## Matching a target Debye temperature within a set of crystals of two elements

A search is made among 14 crystals of two elements for a Debye temperature of 387.90 K, within 20.00 K. One candidate at a time is calculated, with SevenNet-0 in SevenNet. Listed below is the mean atomic mass of each candidate, known beforehand.

| candidate | structure | mean atomic mass (u) |
|---|---|---|
| Be2Ge | antifluorite | 30.22 |
| FeSb3 | Im-3 | 105.28 |
| MgZn2 | cubic Laves | 51.69 |
| LiHf5 | P-62m | 149.90 |
| ScSb | rock salt | 83.36 |
| Ag2Te | Cmce | 114.45 |
| Mg2Si | antifluorite | 25.56 |
| Ga2O3 | R-3c | 37.49 |
| ZrRu | CsCl type | 96.15 |
| CdSe | zinc blende | 95.69 |
| CoNi8 | I4/mmm | 58.72 |
| NbN | I4_1md | 53.46 |
| YPt3 | Cu3Au type | 168.54 |
| IrRu6 | P-3m1 | 114.09 |

Previous results for crystals of two elements indicate that a higher mean atomic mass mostly comes with a lower Debye temperature. Candidates were chosen with this in mind.

First candidate: MgZn2. Result: 189.74 K.

The result is too low, so a crystal with a lower mean atomic mass is taken next: Mg2Si, with 25.56 u. It gives 397.87 K.

The target of 387.90 K is met by this crystal. The search is complete after two runs.